## Finding the strain along the line at right angles to a shortest lattice vector under uniaxial stress that gives Sn3Se2S4 (single layer) a target mean nearest-neighbour distance

The aim is to find the strain along the line at right angles to a shortest lattice vector under uniaxial stress at which Sn3Se2S4 (single layer) has a mean nearest-neighbour distance of 2.6035 Å (tolerance 0.0008 Å). Calculations were run with PBEsol in GPAW. The available settings are limited to -0.75, 0, +0.75 and +1.5 %.

The first run, at 0 %, gives 2.5933 Å. The current value is too low, and stretching a crystal usually moves its atoms apart. The search therefore continued with +1.5 %, which produced 2.6030 Å. As this is close enough to the target of 2.6035 Å, no further runs were needed.